Locating a prescribed effective hole mass among crystals that contain antimony

We seek, among 13 crystals that contain antimony, one whose effective hole mass is 0.16 mₑ within 0.01 mₑ, calculating the effective hole mass of one candidate at a time with PBE in PySCF 2.15.1. The crystal structures were relaxed beforehand with PBEsol. Earlier calculations give the following values of band gap for the candidates.

| candidate | structure | band gap (eV) |
|---|---|---|
| AlBSbP | P3m1 | 0.707 |
| Al2In3BSb3P3 | P31m | 0.394 |
| AlIn3B2Sb3P3 | P31m | 0.641 |
| Al6Sb3AsP2 | Cm | 0.410 |
| Al6Sb3As2P | Cm | 0.436 |
| Al2SbAs | P-4m2 | 0.831 |
| Li3Sb | Fm-3m | 0.742 |
| Al2SbAs | Pmn2_1 | 0.914 |
| Al6SbAs5 | P31m | 1.387 |
| Al3SbAsP | P3m1 | 0.556 |
| B2SbAs | R3m | 0.714 |
| LiSbSe2 | P3m1 | 0.350 |
| Al3SbAs2 | Cmc2_1 | 1.470 |

Trend for crystals that contain antimony from earlier results: larger band gap, mostly larger effective hole mass. The candidates are chosen accordingly.

The first candidate is Al6Sb3As2P. Its effective hole mass: 0.21 mₑ.

The result exceeds the target. Next: LiSbSe2, whose band gap is smaller (0.350 eV). Result: 0.06 mₑ.

Estimate (straight line, last two results): band gap of 0.407 eV. Remaining candidate closest to it: Al6Sb3AsP2, 0.410 eV. Result: 0.22 mₑ.

Too high. Next candidate, smaller in band gap: Al2In3BSb3P3 (0.394 eV), with 0.17 mₑ.

This meets the target of 0.16 mₑ, so the search ends with this crystal.